### Biaxial strain in the (0001) plane as a handle on the density of GaIn6Te6Se (R3m)

The task is to find the biaxial strain in the (0001) plane that brings the density of GaIn6Te6Se (R3m) to 6.751 g/cm³, within 0.008 g/cm³, using PBEsol in VASP. Our options for the calculation are -1, 0, +1 and +2 %. Any answer has to be one of these.

We start at 0 % and get 6.809 g/cm³.

Here is the reasoning. The value is too high, and stretching a crystal usually lowers its density. Following that, we pick +1 % and get 6.756 g/cm³.

Close enough to 6.751 g/cm³, and the search ends after two runs.